## Search over the strain along [11-20] under uniaxial stress for a target density in ZnS (P6_3mc)

At which strain along [11-20] under uniaxial stress does ZnS (P6_3mc) attain a density of 3.954 g/cm³ (tolerance 0.005 g/cm³)? This is addressed with SevenNet-l3i5 calculations performed in SevenNet. Calculations are available only at the following settings: -3, -1.5, 0, +1.5 and +3 %.

Starting at -1.5 %, the calculation returns 4.019 g/cm³.

It is known that stretching a crystal usually lowers its density. As the value so far is too high, the search moves to +1.5 %, which gives 3.973 g/cm³.

Taking the last two results as linear gives about +2.7 % for the target. The nearest available setting is +3 %, with 3.952 g/cm³.

This lies within the tolerance, and the search ends.